# Dependence of the refractive index of ZnSe (zinc blende) on the share of Zn replaced by Be

Calculations with r2SCAN+D3(BJ), performed in the unnamed code, are used to find the share of Zn replaced by Be at which ZnSe (zinc blende) has a refractive index of 2.37, allowing a deviation of 0.01. Calculations are available only at the settings 0, 25, 50, 75 and 100 %.

At 75 %, the first calculation yields 2.41. The first result exceeds the target. To learn which way the value changes, a second run is made at 50 %, and it yields 2.44. Since the previous step led away from the target, the next setting, 100 %, lies on the opposite side. The result is 2.36. This meets the target of 2.37 within the tolerance, and the search concludes after three runs.